Finding the strain along [100] under uniaxial stress that gives Sc2AlGaB2N6 (Cm) the wanted band gap

The question addressed here is at which strain along [100] under uniaxial stress the band gap of Sc2AlGaB2N6 (Cm) reaches 2.171 eV, within 0.002 eV, and calculations with VASP 6.6.1 at the PBE level are used to answer it. It should be kept in mind that the available settings are limited to -2, -1, 0, +1 and +2 %.

At +2 %, the initial calculation yields 2.023 eV. A value that is too low at the very end of the range leaves only the settings on one side to be tried, and the search accordingly moved to 0 %, where the result was 2.121 eV.

On a linear estimate the target lies at about -1.0 %, and at -1 %, the nearest setting available, one obtains 2.172 eV. This lies within the tolerance, and the search ended there.

Taken together, these calculations are summarized below in the order in which they were made.

| strain (%) | band gap (eV) |
|---|---|
| 2 | 2.023 |
| 0 | 2.121 |
| -1 | 2.172 |